## Screening of crystals that contain hafnium for a target formation energy

We searched 13 crystals that contain hafnium for a crystal whose formation energy equals -2.968 eV/atom to within 0.100 eV/atom, calculating one candidate at a time with SevenNet-l3i5 in SevenNet.

Earlier calculations had given the mean nearest-neighbour distance of every candidate. These values are collected in the following table.

```
candidate            mean nearest-neighbour distance (Å)
HfTiN2 (Pmmn)                                       2.20
Hf2ZnO5 (Cmcm)                                      2.02
CaHf2PbO6 (P4mm)                                    2.13
ZrHfCN (R3m)                                        2.30
Zr2HfTaMo2 (Imm2)                                   2.86
Sr2HfRuO6 (P4/mmm)                                  2.18
HfTi3O8 (Immm)                                      1.97
Hf3Si2Ge2SnO16 (C2)                                 1.80
NaLaHf2O6 (I-42m)                                   2.18
Hf3NbS8 (I-42m)                                     2.48
Hf2TiCrN4 (Pmm2)                                    2.14
Zr3HfV2Re6 (P3m1)                                   2.73
HfSi2SnO8 (P-1)                                     1.83
```

The choice was guided by earlier results for crystals that contain hafnium, in which a larger mean nearest-neighbour distance mostly went with a higher formation energy.

A first calculation for Hf3NbS8 yielded a formation energy of -1.164 eV/atom.

The next candidate, HfTi3O8, was chosen for its smaller mean nearest-neighbour distance of 1.97 Å, because the previous value was too high. It gave -3.130 eV/atom.

The straight line through the previous two results reached the target at a mean nearest-neighbour distance of about 2.01 Å. Among those left, Hf2ZnO5 was nearest, at 2.02 Å, and its result was -2.971 eV/atom.

This matched the target of -2.968 eV/atom within the tolerance, so this crystal was the one being looked for.